The aim was a density of 5.457 g/cm³ for TiBe (CsCl type), within 0.100 g/cm³, by adjusting the share of Be replaced by Ga. All runs were r2SCAN calculations in GPAW. Bear in mind that the only settings available for runs are 0, 33.3, 66.7 and 100 %.

At 0 %, the starting point, the result was 3.754 g/cm³. The first run used a setting at one end of the range, and its result was too low. That leaves only the settings on one side, so I tried 66.7 % next, which gave 5.508 g/cm³. That falls within the tolerance, so no further runs were needed.